Target: a band gap of 3.66 eV within 0.01 eV for Na2SrGeS4 (I-42m). Variable: strain along [001] under uniaxial stress. Calculations: HSE06@PBE, GPAW. Structural relaxation was done separately, with r2SCAN. Given: calculations can be carried out at -3, -1.5, 0, +1.5 and +3 % and at no intermediate or further setting.

Run 1 (0 %): 3.64 eV. Since the value is too low and one run cannot show the direction, the next run is at +1.5 %. It gives 3.61 eV. By a straight line through the last two points, the target lies at about -1.0 %. Next run at -1.5 %, the nearest possible setting, gives 3.67 eV. The target is 3.66 eV, and this result is within the tolerance. Total: three runs.